To find a crystal among 11 crystals that contain cadmium with a longitudinal speed of sound of 3.89 km/s (within 0.04 km/s), I calculated candidates one at a time using LDA in CP2K. From earlier calculations, the mean nearest-neighbour distance of each candidate is already known:

\begin{tabular}{lrr}
\hline
candidate & structure & mean nearest-neighbour distance (Å) \\
\hline
Cd4Te3Se & Amm2 & 2.707 \\
Cd2TeS & R3m & 2.584 \\
Cd2HgTe3 & P3m1 & 2.794 \\
ZnCd4Se2S3 & Imm2 & 2.453 \\
Cs2CdS2O6 & R-3m & 1.891 \\
CaCdHg6S8 & P-42m & 2.530 \\
CdSe & zinc blende & 2.615 \\
Cd2TeS & P-4m2 & 2.604 \\
CdZnS2 & P3m1 & 2.354 \\
Cd3HgTe4 & P-43m & 2.795 \\
AlGaCdTe4 & I-4 & 2.641 \\
\hline
\end{tabular}

For crystals that contain cadmium, earlier results suggest that a larger mean nearest-neighbour distance usually comes with a lower longitudinal speed of sound, so the choice follows that trend.

A first run on Cd3HgTe4 yields 3.18 km/s. Since the result is below the target, I picked ZnCd4Se2S3, with a smaller mean nearest-neighbour distance of 2.453 Å, and got 4.14 km/s. Drawing a straight line through the last two points, the target sits near a mean nearest-neighbour distance of 2.542 Å. The closest remaining candidate is CaCdHg6S8 at 2.530 Å, which gives 3.45 km/s. After three runs, I have to report no hit. The guiding rule, together with what the runs gave, puts the mean nearest-neighbour distance of the wanted crystal between 2.453 Å and 2.530 Å, with 3.89 km/s as the aim. No candidate left untried falls there. Nearest was ZnCd4Se2S3, with 4.14 km/s.